Adjustment of biaxial strain in the (001) plane to reach a chosen density for ZrHfO4 (P-4m2)

At which biaxial strain in the (001) plane the density of ZrHfO4 (P-4m2) reaches 8.49 g/cm³, within 0.02 g/cm³, is determined below by a series of PET-OMat-S calculations in UPET 0.3.1. The available runs are restricted to the settings -3, -2, -1 and 0 %.

Starting at 0 %, the calculation returns 8.10 g/cm³. The last value was too low. Because stretching a crystal usually lowers its density, the search continued at -1 %, where the value is 8.23 g/cm³. A straight line through the last two runs reaches the target at about -3.0 %. The nearest available setting is -3 %, which gives 8.48 g/cm³. The result agrees with the target of 8.49 g/cm³ within the tolerance, so no further run is needed.